I looked for the pressure at which the mean nearest-neighbour distance of Mo2SiGe3 (Pm) comes to 2.5527 Å, within 0.0040 Å, using PBE in VASP 6.6.1. Settings other than 0, 5, 10 and 15 GPa cannot be run.

At 15 GPa, the first run gives 2.5210 Å. The value so far is too low. Since pressure usually brings the atoms closer together, the next run was 5 GPa, which gave 2.5611 Å.

The target lies between the results at 5 GPa and 15 GPa, so the next run is at 10 GPa, between them. It gives 2.5400 Å. There is no setting that meets 2.5527 Å within the tolerance. The results for the neighbouring settings 5 GPa and 10 GPa lie on either side of it, and neither is close enough. 5 GPa is the closer one, at 2.5611 Å. Joining the two results with a straight line gives about 7.0 GPa for the target.

Here are the runs, in the order in which they were made:

```
pressure (GPa)  mean nearest-neighbour distance (Å)
15                                           2.5210
5                                            2.5611
10                                           2.5400
```